The question is which biaxial strain in the (100) plane brings the in-plane stress of HfO2 (P4_2/nmc) to 3.8 GPa, within 0.7 GPa. Calculations with SCAN+rVV10 in VASP answer it. The available settings are -2.4, -1.2, +1.2 and +2.4 %. No others can be run.

At -1.2 %, the first result is -4.1 GPa. The value so far is too low. It is known that more stretching needs more tensile stress. This points to +2.4 %. The run there gave 6.2 GPa.

A straight line through the last two runs reaches the target near +1.6 %. The nearest available setting is +1.2 %. It gives 3.4 GPa. This meets the target of 3.8 GPa within the tolerance. The search stops after three runs.